# Tuning the density of ZrMo2 (cubic Laves) by pressure

Goal: find the pressure at which the density of ZrMo2 (cubic Laves) reaches 8.91 g/cm³, within 0.02 g/cm³. Calculated with PBEsol in the unnamed plane-wave code. We can compute at 0, 2.5, 5 and 10 GPa and at no other settings.

Started at 10 GPa. Result: 9.21 g/cm³. So far the value is too high. We know that pressure raises the density. That points to 2.5 GPa, which gives 8.91 g/cm³. That is within the tolerance. We stop here.